**Finding the biaxial strain in the (0001) plane that gives MoB2 (R-3m) a chosen volume per atom**

This section looks for the biaxial strain in the (0001) plane at which the volume per atom of MoB2 (R-3m) comes to 9.185 Å³ (to within 0.010 Å³). The calculations use r2SCAN in the unnamed code. A run may be requested at 0, +0.5, +1 and +1.5 %, but not at any other setting.

At 0 %, the starting point, the result is 9.118 Å³. So far the result is too low. Given that stretching a crystal usually gives it more volume, the setting on the side indicated is +0.5 %, and it yields 9.187 Å³. That is close enough to the target to count, and the search ends here.